Locating a prescribed defect formation energy within hafnium vacancies

The task is to find a crystal with a defect formation energy of 7.6 eV, within 0.6 eV, among 12 hafnium vacancies. Each candidate is calculated separately with PBEsol in VASP 6.6.1. Earlier calculations give the outward shift of the neighbours of every candidate. These values are collected in the following table.

| candidate | crystal structure | defect | mean outward shift of neighbours (Å) |
|---|---|---|---|
| HfSiC2 | P3m1 | Hf vacancy (site 1 of 3), cell of 35 atoms | 0.0 |
| ZrHf2TiSi8 | C222 | Hf vacancy, cell of 23 atoms | -0.1 |
| ZrHf3O8 | I-42m | Hf vacancy (site 1 of 2), cell of 23 atoms | 0.3 |
| ZrHfSiGeO8 | I-4 | Hf vacancy, cell of 47 atoms | 0.2 |
| HfZn2GeO6 | R3 | Hf vacancy, cell of 39 atoms | 0.1 |
| Hf3Si2 | P4/mbm | Hf vacancy (6-fold site), cell of 29 atoms | 0.0 |
| SrHfN2 | R-3m | Hf vacancy, cell of 27 atoms | 0.3 |
| Hf2SiGeO8 | I-4 | Hf vacancy (site 2 of 2), cell of 23 atoms | 0.1 |
| MgHf | R-3m | Hf vacancy, cell of 31 atoms | 0.0 |
| HfC | rock salt | Hf vacancy, cell of 31 atoms | 0.1 |
| Hf3TiN4 | Pm-3m | Hf vacancy, cell of 31 atoms | 0.0 |
| HfV2 | cubic Laves | Hf vacancy, cell of 23 atoms | 0.1 |

Earlier results for hafnium vacancies show that those with a larger outward shift of the neighbours mostly have a higher defect formation energy. This trend guides the choice of the next candidate.

The first candidate is the Hf vacancy in ZrHf2TiSi8. Its defect formation energy comes out as 4.2 eV.

The result falls short of the target. We therefore turn to the Hf vacancy in HfSiC2, whose outward shift of the neighbours of 0.0 Å is larger. Its value is 7.6 eV.

This lies within the tolerance. This crystal is the one that was sought.